Locating a chosen formation energy within crystals that contain strontium

Which of 14 crystals that contain strontium has a formation energy of -3.227 eV/atom, within 0.100 eV/atom? To answer this, I calculated the formation energy of one candidate after another with WC in SIESTA 5.4.2.

Each candidate's volume per atom was already available from earlier calculations. I list them here.

```
candidate           volume per atom (Å³)
BaSrSi4 (P2/m)                    23.961
SrCdF4 (P4/mmm)                   14.559
Sr6Ca5La3 (Pm)                    42.389
BaSr2Ti3O9 (Cmmm)                 12.063
Sr2NbBiO6 (P4/mmm)                15.246
SrZr2SnO6 (Pmm2)                  14.240
SrAs2S6 (P-31m)                   23.682
Sr2ScNbO6 (Amm2)                  13.272
Sr2Br2O (Cmmm)                    25.368
Sr2HfRuO6 (I4/m)                  12.719
Sr6Ca3La5 (Pm)                    41.376
Sr3ZrTi2O9 (P-3m1)                12.571
Sr2MgB2O6 (C2/m)                  11.274
BaSrTi2O6 (Cm)                    12.244
```

Earlier results for crystals that contain strontium show that those with a larger volume per atom mostly have a higher formation energy. I used this to guide the choice of the next candidate. Starting with BaSrTi2O6, I obtain -3.480 eV/atom. To raise the result, I turned to SrZr2SnO6, which has a larger volume per atom of 14.240 Å³. Its result is -3.104 eV/atom. Linearly, the last two results suggest a volume per atom of roughly 13.587 Å³. The nearest remaining candidate, Sr2ScNbO6 (13.272 Å³), gives -3.276 eV/atom. The search therefore ends here, with this crystal as the one sought.